Searching films with (11-20) faces that contain sulfur for a given ionisation energy

Among 9 films with (11-20) faces that contain sulfur, I looked for one with an ionisation energy of 5.62 eV to within 0.06 eV, running PBEsol in Quantum ESPRESSO on one candidate after the other.

For each candidate, the mean nearest-neighbour distance from earlier calculations is as follows.

```json
[
  {"candidate": "Ba2SO(11-20)", "crystal structure": "R-3m", "film": "4.1 Å", "mean nearest-neighbour distance (Å)": 2.55},
  {"candidate": "Zn4CdSeS4(11-20)", "crystal structure": "R3m", "film": "7.8 Å", "mean nearest-neighbour distance (Å)": 2.31},
  {"candidate": "MgHg2SeS2(11-20)", "crystal structure": "P3m1", "film": "6.3 Å", "mean nearest-neighbour distance (Å)": 2.48},
  {"candidate": "Cd5TeSeS3(11-20)", "crystal structure": "R3m", "film": "4.2 Å", "mean nearest-neighbour distance (Å)": 2.51},
  {"candidate": "Hg2SeS(11-20)", "crystal structure": "P3m1", "film": "6.4 Å", "mean nearest-neighbour distance (Å)": 2.51},
  {"candidate": "SnPb4Te3S2(11-20)", "crystal structure": "R-3m", "film": "4.4 Å", "mean nearest-neighbour distance (Å)": 2.83},
  {"candidate": "ZnCoSO(11-20)", "crystal structure": "P3m1", "film": "3.4 Å", "mean nearest-neighbour distance (Å)": 1.94},
  {"candidate": "Zn3Cd2S5(11-20)", "crystal structure": "R3m", "film": "3.9 Å", "mean nearest-neighbour distance (Å)": 2.28},
  {"candidate": "Sn2SeS(11-20)", "crystal structure": "R-3m", "film": "8.3 Å", "mean nearest-neighbour distance (Å)": 2.67}
]
```

In earlier results for films with (11-20) faces that contain sulfur, the mean nearest-neighbour distance and the ionisation energy mostly move in opposite directions. A larger mean nearest-neighbour distance therefore points to a lower ionisation energy, and that guides the choice.

1. I started with Sn2SeS(11-20) and got an ionisation energy of 4.56 eV.
2. The last result lies below the target. Going to a smaller mean nearest-neighbour distance, the choice is Zn4CdSeS4(11-20) with 2.31 Å, giving 5.95 eV.
3. Drawing a straight line through the last two results gives a mean nearest-neighbour distance of roughly 2.40 Å. The closest remaining match is MgHg2SeS2(11-20) at 2.48 Å, with a result of 5.63 eV.

With 5.63 eV, MgHg2SeS2(11-20) meets the target, reached in three runs.